For 11 crystals of space group I-42d, the question is which one reaches a density of 5.131 g/cm³ within 0.080 g/cm³. One candidate after another is calculated with WC, using GPAW.

The mean atomic mass is already known for every candidate and is listed below.

```
candidate  mean atomic mass (u)
ZnSnAs2                    83.5
AlAgS2                     49.7
GaAgTe2                   108.2
Al2TeC                     48.4
ZnSnSb2                   106.9
LiBO2                      12.4
LiInSe2                    69.9
LiGaSe2                    58.7
GePbP2                     85.4
GeSe2                      76.9
SiSe2                      62.0
```

Among crystals of space group I-42d, a higher mean atomic mass has mostly gone with a higher density in earlier results. The choice of candidate follows this. First in line is ZnSnAs2. Its calculated density is 5.534 g/cm³. Too high a result leads to LiInSe2, a candidate with a lower mean atomic mass (69.9 u). The calculation gives 4.465 g/cm³. A straight line through the last two results places the target at a mean atomic mass of about 78.4 u. Of the remaining candidates, GeSe2 comes closest (76.9 u), and it gives 4.814 g/cm³. The search ended without a match. Based on the results gathered and the rule that guided the search, the wanted crystal was expected to have a mean atomic mass between 76.9 u and 83.5 u, yet none of the untried candidates fell within that range. The closest result was that of GeSe2, at 4.814 g/cm³.